The task is to find, among 16 crystals that contain arsenic, a crystal whose mean nearest-neighbour distance is 2.83 Å to within 0.02 Å. Each candidate is calculated separately using VASP 6.6.1 with revTPSS.

Here is the mean atomic mass of every candidate, known in advance.

\begin{tabular}{lr}
\hline
candidate & mean atomic mass (u) \\
\hline
Al2Ga2InAs5 (Cm) & 68 \\
HfTiAsC (P3m1) & 78 \\
AlIn2SbAs2 (Imm2) & 88 \\
Ca3Ag3As2P (P-62m) & 69 \\
Al3AsP2 (P3m1) & 36 \\
Al3Sb2As (P3m1) & 67 \\
Ga3InAsP3 (Cm) & 61 \\
Ga3InAs4 (P-43m) & 78 \\
AlAs (wurtzite) & 51 \\
BAs (rock salt) & 43 \\
SrPd2As2 (I4/mmm) & 90 \\
AlGa4As5 (I-4) & 68 \\
In4SbAsP2 (Pm) & 90 \\
Ga2AsP (P3m1) & 61 \\
InAs (rock salt) & 95 \\
Al2AsP (P-4m2) & 40 \\
\hline
\end{tabular}

For crystals that contain arsenic, the mean nearest-neighbour distance is mostly larger where the mean atomic mass is higher, according to earlier results. This guided my choice. Starting with Al3AsP2, I get 2.39 Å for the mean nearest-neighbour distance. The value is too low. So the next pick is AlIn2SbAs2, whose mean atomic mass is higher, at 88 u. It gives 2.56 Å. The value is below the target. I therefore chose InAs, with its higher mean atomic mass of 95 u, and got 2.83 Å. This crystal meets the target of 2.83 Å, and I stopped the search here.